### Selecting among crystals that contain potassium by maximum zone-centre phonon frequency without LO shift

Calculations with r2SCAN in VASP 6.6.1 are used to search 12 crystals that contain potassium for one with a maximum zone-centre phonon frequency without LO shift of 438.10 cm⁻¹, within 40.00 cm⁻¹. Only one candidate is calculated at a time.

Earlier calculations provide the mean nearest-neighbour distance for every candidate, as given in the following table.

```
candidate         structure  mean nearest-neighbour distance (Å)
KAs4IO6              P6/mmm                               2.0767
KIrS2                 P-3m1                               2.5996
KI                CsCl type                               3.7175
KAs4BrO6             P6/mmm                               2.0652
K3Sb               P6_3/mmc                               3.5447
KAs4ClO6             P6/mmm                               2.0597
K2PtC2                P-3m1                               2.1046
K2NiO2               I4/mmm                               2.1016
KYO2                   R-3m                               2.4259
KGdO2                  R-3m                               2.4597
KMgH3      cubic perovskite                               2.1578
KLaO2                  R-3m                               2.5604
```

The selection is guided by earlier results for crystals that contain potassium, in which a larger mean nearest-neighbour distance mostly accompanies a lower maximum zone-centre phonon frequency without LO shift.

A first calculation is made for K3Sb, giving 134.63 cm⁻¹.

The value lies below the target. A candidate with a smaller mean nearest-neighbour distance is therefore needed, and KIrS2, with 2.5996 Å, is calculated, giving 347.22 cm⁻¹.

Drawing a straight line through the two most recent results places the target near a mean nearest-neighbour distance of 2.1956 Å. The candidate closest to this is KMgH3 (2.1578 Å), which yields 1214.42 cm⁻¹.

From a linear estimate based on the last two results, the target should be met at a mean nearest-neighbour distance near 2.5533 Å. The closest candidate left is KLaO2, with 2.5604 Å, for which 420.49 cm⁻¹ is obtained.

The crystal sought has thus been found, after four runs.